Search over biaxial strain in the (001) plane for a target electronic permittivity of Y3ZnTlP4 (P-43m)

To find the biaxial strain in the (001) plane giving Y3ZnTlP4 (P-43m) an electronic permittivity of 8.48 (tolerance 0.01), a series of PBE calculations was run in the unnamed code. Calculations are available only at the following settings: -1.6, -0.8, 0, +0.8 and +1.6 %.

The first run, at 0 %, gives 8.44.
This is below the target. Since one run does not show which direction to take, a second run is made at −1.6 %. It gives 8.60.
The target is bracketed by −1.6 % and 0 %. A run at −0.8 %, which lies between the two, gives 8.51.
No setting satisfies the tolerance. The neighbouring settings −0.8 % and 0 % bracket the target of 8.48, and of these −0.8 % comes closest, with 8.51. Interpolating linearly between them places 8.48 at about −0.46 %.